Determination of the strain along [100] under uniaxial stress that gives LaAlAu3Si (P2/m) a prescribed volume per atom

The question considered here is at which strain along [100] under uniaxial stress the volume per atom of LaAlAu3Si (P2/m) reaches 20.03 Å³, to within 0.01 Å³. It is answered by calculations with optB88-vdW in SIESTA. The available settings are restricted to -4.5, -3, -1.5 and 0 %, and no intermediate values can be computed.

The initial run is made at 0 %. It gives 20.23 Å³. The next run uses -1.5 % and gives 20.13 Å³. This setting was chosen because the value so far was too high, and stretching a crystal usually gives it more volume. A straight line through the last two runs reaches the target at about -3.0 %. The nearest available setting is -3 %, which gives 20.03 Å³. It agrees with the target of 20.03 Å³ within the tolerance, which concludes the search.